## Locating the pressure at which InNiPd2 (F-43m) reaches a target density

The question is which pressure brings the density of InNiPd2 (F-43m) to 11.11 g/cm³, within 0.02 g/cm³. Calculations with PBEsol in VASP answer it. The available settings are limited to 0, 2, 4 and 6 GPa.

Starting at 0 GPa, the calculation gives 10.88 g/cm³.

Current result: too low. Because pressure raises the density, the search moves to 4 GPa. Result: 11.12 g/cm³.

The target was 11.11 g/cm³. This result is within tolerance, and the search stops here.

Interpolation between runs puts exactly 11.11 g/cm³ at about 3.83 GPa.